Adjusting strain along [0001] under uniaxial stress to reach a set band gap in Mg2ZnO3 (P-3m1)

For Mg2ZnO3 (P-3m1), the strain along [0001] under uniaxial stress was sought at which the band gap equalled 4.71 eV to within 0.02 eV. The runs used HSE06@PBE in GPAW 26.7.0. The crystal structures had been relaxed with PBE before these calculations. The set of settings at which runs could be made was restricted to -1, 0, +1 and +2 %.

A first calculation was made at 0 %. The result was 4.68 eV. The result was too low. With only one point, the direction was unknown, so +1 % was tried next, and it gave 4.60 eV. As the result had moved away from the target, the direction was reversed and -1 % was tried. It gave 4.76 eV. The search ended without a setting that met the tolerance. The target of 4.71 eV lay between the results for the neighbouring settings -1 % and 0 %, but neither was close enough. The closer of the two was 0 %, with 4.68 eV. A straight line between the two results reached the target at about -0.4 %.